The aim of this search is to find the thickness of a film with (110) faces at which the minimum direct gap of InN (zinc blende) reaches 0.29 eV, within 0.04 eV. Each setting is checked by a calculation with PBEsol in Quantum ESPRESSO. Calculations are limited to a fixed set of settings, namely 3.5, 7.1, 10.6 and 14.1 Å.

The search begins at 7.1 Å, where the calculation gives 0.65 eV. This is too high, and a single run does not show which way the setting should move, so a second run follows at 10.6 Å. It gives 0.45 eV. Since the last change helped but fell short, the setting is pushed further to 14.1 Å. The result there is 0.30 eV. Since the result falls inside the tolerance, the search is complete after three runs.